The search for a specified volume per atom among crystals of space group Cmmm

Among 12 crystals of space group Cmmm, we seek one with a volume per atom of 12.719 Å³ (within 0.300 Å³). Candidates are calculated singly, with PBEsol in VASP, until one meets this. The mean atomic mass of each candidate is known already. The values are these:

```
candidate   mean atomic mass (u)
ZrHf7Si8                      98
Al6Cu2Ru                      43
CoNi4Si5                      43
Ba3Zr2HfO9                    61
In3CoNi2                      87
Ca3ZnO4                       31
ZrHfCo4Si4                    62
CoPb3S4                      101
ZrHf3N4                       85
LaZnPt4                      164
Ti2GeO                        46
SiGeO4                        27
```

The choice is guided by earlier results for crystals of space group Cmmm, in which those with a higher mean atomic mass mostly have a larger volume per atom as well. The first candidate is SiGeO4, whose volume per atom comes out as 8.623 Å³. The result is below the target. We therefore move to a higher mean atomic mass and take ZrHfCo4Si4 (62 u), which gives 13.055 Å³. Assuming a straight line through the last two results gives an estimated mean atomic mass of 59 u. Of the candidates still open, Ba3Zr2HfO9, with 61 u, is closest. It gives 14.592 Å³. This goes against the rule of thumb: Ba3Zr2HfO9 lies further from the target than before. Mean atomic mass is therefore not all that matters, and we carry on. As the result lies above the target, the next choice is Al6Cu2Ru, with a lower mean atomic mass of 43 u. It gives 16.094 Å³. The result for Al6Cu2Ru runs against the expected tendency and moves away from the target. Other things besides mean atomic mass must play a part, so the search continues. Since the value exceeds the target, the next candidate should have a lower mean atomic mass. This is Ca3ZnO4, at 31 u, which yields 12.605 Å³. That matches the target, 12.719 Å³, and the search ends here.